Dependence of the density of Ni3Pt (Cu3Au type) on strain along [110] under uniaxial stress

The strain along [110] under uniaxial stress at which the density of Ni3Pt (Cu3Au type) reaches 12.39 g/cm³, within 0.01 g/cm³, is sought by calculations with optPBE-vdW in VASP 6.6.1. Only the settings -1.5, 0, +1.5 and +3 % are available for runs.

At 0 %, a value of 12.48 g/cm³ is obtained in the first run. Because stretching a crystal usually lowers its density, and the value so far is too high, the search was moved to +3 %. A value of 12.34 g/cm³ was found.

A linear estimate from the last two runs places the target at about +1.9 %. The run is made at +1.5 %, the nearest available setting, and gives 12.41 g/cm³. The search ends without a setting being found. The results for +1.5 % and +3 %, which are neighbours among the available settings, enclose 12.39 g/cm³, yet both lie outside the tolerance. +1.5 % comes closest, at 12.41 g/cm³. By linear interpolation, 12.39 g/cm³ would be reached at about +1.9 %.